### Crystals of space group R-3m screened by mean nearest-neighbour distance

One candidate at a time, EAM calculations in LAMMPS give the mean nearest-neighbour distance of 12 crystals of space group R-3m until one reaches 2.51 Å, within 0.01 Å.

Candidates with their known mean atomic mass:

<table>
<tr><th>candidate</th><th>mean atomic mass (u)</th></tr>
<tr><td>Zr2FeAu3</td><td>138.2</td></tr>
<tr><td>NiCu</td><td>61.1</td></tr>
<tr><td>TaMo</td><td>138.4</td></tr>
<tr><td>Ti3Mo2</td><td>67.1</td></tr>
<tr><td>Cu3Pt2</td><td>116.2</td></tr>
<tr><td>ZrTa</td><td>136.1</td></tr>
<tr><td>Co2Ni2Cu</td><td>59.8</td></tr>
<tr><td>TiPt</td><td>121.5</td></tr>
<tr><td>Co2Ni2Pd</td><td>68.3</td></tr>
<tr><td>AgPt</td><td>151.5</td></tr>
<tr><td>Co2Cu2Ag</td><td>70.6</td></tr>
<tr><td>CoNi6Pt</td><td>75.8</td></tr>
</table>

Earlier results for crystals of space group R-3m show that a higher mean atomic mass mostly goes with a larger mean nearest-neighbour distance. This guides the choice.

A first run on ZrTa returns a mean nearest-neighbour distance of 3.07 Å.

To bring the value down, the next candidate has a lower mean atomic mass: Co2Ni2Cu (59.8 u). It returns 2.49 Å.

The last two points suggest, on a straight line, a mean atomic mass of about 62.4 u. With 61.1 u, NiCu is the closest remaining choice, giving 2.51 Å.

That matches 2.51 Å within the tolerance, so this is the crystal.